Among 10 crystals of three elements, I looked for one with a volume per atom of 30.98 Å³ (within 0.60 Å³), calculating candidates one by one with PET-MAD-S 1.6 in UPET 0.3.1. The mean atomic mass of each candidate is already known and is listed below.

<table>
<tr><th>candidate</th><th>structure</th><th>mean atomic mass (u)</th></tr>
<tr><td>CaMg2As2</td><td>P-3m1</td><td>47.71</td></tr>
<tr><td>CaMg2Bi2</td><td>P-3m1</td><td>101.33</td></tr>
<tr><td>Ag4SbAs</td><td>P4mm</td><td>104.69</td></tr>
<tr><td>LaOF</td><td>R-3m</td><td>57.97</td></tr>
<tr><td>BaGa2As2</td><td>P2_1/c</td><td>85.32</td></tr>
<tr><td>Ca2Si3B</td><td>R32</td><td>29.20</td></tr>
<tr><td>InTlBi2</td><td>P4/mmm</td><td>184.29</td></tr>
<tr><td>Ga3InP4</td><td>Pm-3m</td><td>55.99</td></tr>
<tr><td>Ga3SbAs2</td><td>P2/m</td><td>80.13</td></tr>
<tr><td>HfTiO4</td><td>Pmmn</td><td>48.39</td></tr>
</table>

As a guide, earlier results for crystals of three elements suggest that a higher mean atomic mass usually goes with a larger volume per atom, and candidates are chosen on that basis.

The calculation for Ga3SbAs2, the first candidate, gives 20.47 Å³. Too low, so InTlBi2 was next, as its mean atomic mass of 184.29 u is higher. The result was 30.96 Å³. This crystal is therefore the one that was sought.